Among 9 crystals that contain magnesium, the aim is one with a minimum direct gap of 4.061 eV, give or take 0.200 eV. The minimum direct gap is calculated with LAK in VASP 6.6.1 for one candidate after another. Before these calculations, the crystal structures had been relaxed with PBE.

Each candidate comes with a known mean atomic mass, shown in the following table.

```
candidate          mean atomic mass (u)
MgSi2SnO7 (C2)                     28.3
SrMgSO (R3m)                       40.0
MgZn3HgTe5 (R3m)                  105.9
MgHfZn3O6 (R3m)                    45.0
CaMgF4 (Cmmm)                      23.4
Mg2Zn5CdTe8 (R3m)                  94.3
MgSiO3 (R-3)                       20.1
Mg4SiGeO8 (P3m1)                   23.3
Mg2ZnGeO4 (R3m)                    31.3
```

Earlier results for crystals that contain magnesium show that those with a higher mean atomic mass mostly have a smaller minimum direct gap, which helps guide the choice. A calculation for Mg2ZnGeO4 opens the search and yields 2.782 eV. Since the value is below the target, MgSiO3 follows, its mean atomic mass of 20.1 u being lower. It returns 7.035 eV. Joining the last two results with a straight line points to a mean atomic mass of roughly 27.9 u. That makes MgSi2SnO7, with 28.3 u, the next choice. It returns 4.137 eV. That matches the target of 4.061 eV, so this crystal is the one sought.